For ScIn3N4 (Pm-3m), the biaxial strain in the (001) plane is varied until the maximum zone-centre phonon frequency without LO shift comes to 601.5 cm⁻¹, within 6.0 cm⁻¹. The calculations use PBEsol in VASP. Calculations are limited to -4.5, -3, -1.5 and 0 %.

The first run, at 0 %, gives 489.7 cm⁻¹. Too low at the extreme setting, so the next run moves inward. At -3 % the result is 562.8 cm⁻¹. The last two results, joined by a straight line, reach the target at about -4.6 %. At -4.5 %, the nearest available setting, the result is 604.5 cm⁻¹. This is within the tolerance, and the search ends after three runs.